The mean nearest-neighbour distance of Cs4Ge3S3 (Fmm2) as a function of pressure

The aim was to find the pressure at which Cs4Ge3S3 (Fmm2) has a mean nearest-neighbour distance of 2.785 Å, to within 0.003 Å, using r2SCAN calculations in VASP 6.6.1. The available runs are restricted to 0, 0.5, 1 and 1.5 GPa, and intermediate settings were not computed.

We started at 0 GPa, which gives 2.835 Å. So far the result is too high. Because pressure usually brings the atoms closer together, the search continued with 1 GPa and obtained 2.799 Å. A straight line through the last two runs reaches the target at about 1.39 GPa. The nearest available setting is 1.5 GPa, which gives 2.783 Å. That is close enough to the target, 2.785 Å, and the search stops here after three runs.